Which of 17 crystals of space group Cmmm has a Debye temperature of 314 K, within 20 K? We calculate the Debye temperature with PET-OMat-S in UPET, one candidate after another.

Previous calculations already determine the volume per atom for every candidate, which the table summarises.

| candidate | volume per atom (Å³) |
|---|---|
| MnPt7 | 15.4 |
| VWSi4 | 13.3 |
| HfTi2CrN4 | 9.9 |
| MnZn6 | 15.3 |
| MnAu5 | 17.5 |
| ZrCoH2 | 8.8 |
| VIr3O8 | 10.9 |
| AlNiCu2 | 12.1 |
| TiNbCr2O8 | 10.9 |
| Y3HfN4 | 13.8 |
| HfNi4AsP | 12.7 |
| MnFe2Co3 | 11.7 |
| CaAgPt4 | 19.6 |
| Cr5Fe | 11.5 |
| TiMnO4 | 10.2 |
| CoNiPd2 | 13.2 |
| LaNiCu4 | 15.4 |

Among crystals of space group Cmmm, a larger volume per atom mostly goes with a lower Debye temperature, according to earlier results. The search uses this to pick the next candidate.

1. For the first candidate, AlNiCu2, the calculation yields 348 K.
2. This is too high, so we turn to a crystal with a larger volume per atom: CoNiPd2, with 13.2 Å³, which gives 378 K.
3. The result for CoNiPd2 goes against the rule of thumb and away from the target, showing that the volume per atom does not settle the question alone. Since the result is too high, the next candidate has a larger volume per atom. We choose Y3HfN4 (13.8 Å³) and obtain 577 K.
4. For Y3HfN4, the result departs from the target despite the rule of thumb. The volume per atom alone does not determine the outcome. Since the result is too high, the next candidate has a larger volume per atom. We choose MnAu5 (17.5 Å³) and obtain 148 K.
5. This is too low, so we turn to a crystal with a smaller volume per atom: MnZn6, with 15.3 Å³, which gives 322 K.

This crystal meets the target of 314 K, and the search stops.